This search aims to find the pressure at which SiO2 (P3_121) attains a density of 3.07 g/cm³, to within 0.03 g/cm³, using PET-MAD-S 1.6 calculations in UPET. Runs were possible at 0, 3, 6, 9 and 12 GPa and at no other settings, which limits the question to these points.

A first calculation at 0 GPa gives 2.63 g/cm³. The value so far was too low. Because pressure raises the density, the next run used 6 GPa, which gave 2.97 g/cm³. A straight line through the last two runs reaches the target at about 7.8 GPa. The nearest available setting is 9 GPa, which gives 3.09 g/cm³. That is close enough to the target of 3.07 g/cm³, and the search is complete after three runs.

Each run described in this section appears in the table below, arranged in the order in which it was made.

| pressure (GPa) | density (g/cm³) |
|---|---|
| 0 | 2.63 |
| 6 | 2.97 |
| 9 | 3.09 |